## Search among crystals that contain indium for a target effective hole mass

Calculations with SCAN in VASP 6.6.1 are made for one candidate at a time to find which of 11 crystals that contain indium has an effective hole mass of 0.80 mₑ to within 0.05 mₑ. All structures were first relaxed with r2SCAN and then used as input. For each candidate, the minimum direct gap from earlier calculations is as follows.

```
candidate         minimum direct gap (eV)
In7As2P5 (C2)                         0.6
LiInSe2 (I4/mcm)                      1.9
AlIn7P8 (P-42m)                       1.3
CsInMoS4 (F-43m)                      1.4
AlIn4As3P2 (R3m)                      0.4
AlGa2In3P6 (Cm)                       1.3
Ba4NbInO8 (C2/m)                      3.3
ScZn3InO6 (R3m)                       1.4
ScInO3 (R-3c)                         2.5
Al2In4SbAs5 (Cm)                      0.4
Sc3InN4 (P2_1/m)                      1.3
```

In earlier results for crystals that contain indium, minimum direct gaps and effective hole masses mostly moved in the same direction: a larger minimum direct gap, a larger effective hole mass. This trend guides the selection here.

Al2In4SbAs5 is calculated first and gives 0.08 mₑ.

The result is too low. CsInMoS4, with a larger minimum direct gap (1.4 eV), follows and gives 0.79 mₑ.

The search ends here with this crystal. Total: two runs.